Finding a crystal with a given maximum atomic spin moment among crystals that contain manganese

Which of 11 crystals that contain manganese has a maximum atomic spin moment of 4.274 μB, within 0.090 μB? We calculate the maximum atomic spin moment for one candidate at a time, with rVV10 in VASP 6.6.1. Earlier work gives us the density of states near the Fermi level for all candidates. The table collects them.

| candidate | structure | DOS within 0.2 eV of the Fermi level (states/eV per atom) |
|---|---|---|
| Mn2SbPSe6 | R3 | 0.37 |
| Ti2MnSe2S4 | P3m1 | 0.23 |
| MnCoNiSi | F-43m | 0.96 |
| Mn2Pb2Te5 | P-3m1 | 0.37 |
| MnPSe3 | C2/m | 0.32 |
| MnGa2S4 | P-3m1 | 0.18 |
| MnCoNiGe | F-43m | 0.96 |
| MnCoNi2B2 | Fmm2 | 0.87 |
| MnCoNiPb | F-43m | 0.85 |
| TaMnTe2Se2 | P-6m2 | 0.71 |
| Mn3Pt | Cu3Au type | 1.23 |

The choice follows a trend from earlier results for crystals that contain manganese: a higher density of states near the Fermi level mostly comes with a smaller maximum atomic spin moment.

1. Candidate one is Mn2SbPSe6. The calculation gives 3.824 μB.
2. The result lies below the target. The next candidate needs a lower density of states near the Fermi level. We take Ti2MnSe2S4 (0.23 states/eV per atom) and get 2.927 μB.
3. The result for Ti2MnSe2S4 moves away from the target. This goes against the rule of thumb. So the density of states near the Fermi level is not all that counts. The search goes on. We need a higher value, so we move to a lower density of states near the Fermi level. MnGa2S4 has 0.18 states/eV per atom and gives 4.230 μB.

So this crystal is the one we want. The search ends.